For In3Sb2As (P3m1), we seek the biaxial strain in the (0001) plane at which the mean nearest-neighbour distance comes to 2.7336 Å within 0.0008 Å, using PBEsol calculations in VASP 6.6.1. Calculations are available only at 0, +0.5, +1 and +1.5 %, so the answer must be chosen from these settings.

In the first run, at 0 %, the value obtained is 2.7285 Å. Because stretching a crystal usually moves its atoms apart, a value that is too low calls for a move to +0.5 %. That setting gives 2.7340 Å.

This agrees with the target of 2.7336 Å within the tolerance, so the search ends after two runs. Interpolating between the calculated settings, 2.7336 Å itself corresponds to roughly +0.464 %.